This search covers 10 crystals of space group I-4m2. The goal is a maximum zone-centre phonon frequency without LO shift of 439.96 cm⁻¹ within 30.00 cm⁻¹, and candidates are calculated one after another using MACE-MPA-0 in MACE. The table below gives the known mean atomic mass of each candidate.

```
candidate	mean atomic mass (u)
LaNdAg2O4	70
MgAl2Ga	37
In5Sb2As3	104
Ta2Mo2CN	97
ScNbSi2O8	27
Ge3SnPb2	125
TiVO4	27
HfSi2GeO8	36
Ga2InB2P5	43
GeBiSbSe4	103
```

We rely on a trend seen earlier for crystals of space group I-4m2: where the mean atomic mass is higher, the maximum zone-centre phonon frequency without LO shift is mostly lower. This helps decide which candidate comes next.

Starting with LaNdAg2O4, we obtain 342.02 cm⁻¹.

That is below the target, so the next candidate should have a lower mean atomic mass: MgAl2Ga, whose mean atomic mass is 37 u. It gives 238.30 cm⁻¹.

With MgAl2Ga, the value moved further from the target, which the rule of thumb did not predict. Mean atomic mass alone is not enough, so we keep searching. To bring the value up toward the target, we try a lower mean atomic mass. TiVO4, at 27 u, gives 462.97 cm⁻¹.

That result is within the tolerance, so this crystal is the one sought.